Searching among crystals that contain sulfur for a target refractive index

We screen 9 crystals that contain sulfur for a refractive index of 2.324, allowing 0.010, with sequential PBEsol calculations in VASP. For each candidate, the minimum direct gap is known from earlier calculations, as the following table shows.

\begin{tabular}{lr}
\hline
candidate & minimum direct gap (eV) \\
\hline
Mg2Zn3SeS4 (I-4m2) & 2.3 \\
Cs2Pd2PtS4 (Fmmm) & 1.4 \\
ZrTiS4 (I-4) & 1.9 \\
CaS (rock salt) & 3.0 \\
Be4CdS5 (R3m) & 1.8 \\
Na2PtS2 (Immm) & 1.5 \\
AlGaAg2S4 (I-4) & 1.4 \\
SrS2 (I4/mcm) & 1.8 \\
Pb2SeSO6 (Pm) & 2.9 \\
\hline
\end{tabular}

The choice of candidates follows a trend seen in earlier results for crystals that contain sulfur. In these, a larger minimum direct gap usually comes with a lower refractive index. Our first calculation, for Cs2Pd2PtS4, gives 2.536. The value exceeds the target. We therefore choose Mg2Zn3SeS4, whose minimum direct gap is larger at 2.3 eV, and obtain 2.317. The value matches the target of 2.324 within the tolerance, so this crystal ends the search after two runs.